### Sc3AlGa2N6 (Cm): finding the right biaxial strain in the (100) plane for a target band gap

Task: tune the biaxial strain in the (100) plane until Sc3AlGa2N6 (Cm) has a band gap of 2.33 eV, within 0.02 eV. All runs are PBEsol in VASP 6.6.1. Structures come from an earlier relaxation with PBE. The available settings are limited to -0.8, 0, +0.8 and +1.6 %, and the answer must be sought among these.

We started at 0 % and got 2.37 eV. Above target. A second run at +0.8 % should show the direction. It gives 2.28 eV. No setting hits the target. 0 % and +0.8 % are neighbours and their results bracket 2.33 eV, yet both miss the tolerance. Best of the two is 0 % with 2.37 eV. Interpolating linearly, the target would be reached at about +0.36 %.